## Search over pressure for a target volume per atom in AuHg2Bi (F-43m)

Goal: a volume per atom of 23.31 Å³ (within 0.10 Å³) for AuHg2Bi (F-43m), reached by changing the pressure. Calculations were done with PET-OMat-S in UPET 0.3.1. Calculations could be set up at 0, 1.5, 3 and 6 GPa and at no other settings.

At 0 GPa, the first calculation gave 24.56 Å³.

Because pressure lowers the volume per atom and the last result was too high, the next setting followed directly: 1.5 GPa. Its run gave 23.90 Å³.

Drawing a straight line through the last two results put the target near 2.8 GPa. The closest setting we could use was 3 GPa. It gave 23.36 Å³.

The value was within the tolerance, so we stopped after three runs.